### Finding the biaxial strain in the (0001) plane that gives GaIn3Se4 (P3m1) the wanted minimum direct gap

We want to find the biaxial strain in the (0001) plane at which GaIn3Se4 (P3m1) has a minimum direct gap of 0.710 eV, within 0.030 eV. The runs are done with PBE+D3(BJ) in VASP. Keep in mind that calculations are available only at -2, -1, 0 and +1 %, so the answer has to be one of these settings.

At 0 %, the first calculation yields 0.350 eV.

The result falls short of the target. A second point is needed to see the trend, and at −1 % we find 0.535 eV.

The linear estimate through the last two runs is about −1.9 %. At −2 %, the nearest setting available, the result is 0.724 eV.

That is close enough to the target of 0.710 eV, and the search ends after three runs.